### Finding a target density among crystals that contain phosphorus

The search covers 9 crystals that contain phosphorus. Target: a density of 4.18 g/cm³, within 0.08 g/cm³. Each run is one SCAN calculation in VASP for one candidate. The table below gives the mean atomic mass of all candidates. These values are known beforehand.

| candidate | structure | mean atomic mass (u) |
|---|---|---|
| AlGa2In3P6 | P31m | 58.06 |
| AlB2PN2 | P3m1 | 17.93 |
| B4P3N | P-43m | 18.77 |
| In2SbP | P-4m2 | 95.59 |
| Al2GaIn5Sb2P6 | Pm | 70.45 |
| YP | rock salt | 59.94 |
| Al3AsPN | P3m1 | 33.47 |
| Ga4As3P | P-43m | 66.83 |
| Mg2PBr | P3m1 | 39.87 |

Among crystals that contain phosphorus, earlier results link mean atomic mass and density: those with a higher mean atomic mass mostly have a higher density. This helps us pick.

We calculate AlB2PN2 first. It gives 3.13 g/cm³. Since the result is too low, we choose a crystal with a higher mean atomic mass. This is AlGa2In3P6, at 58.06 u. Its result is 4.22 g/cm³. That matches the target. The search stops here.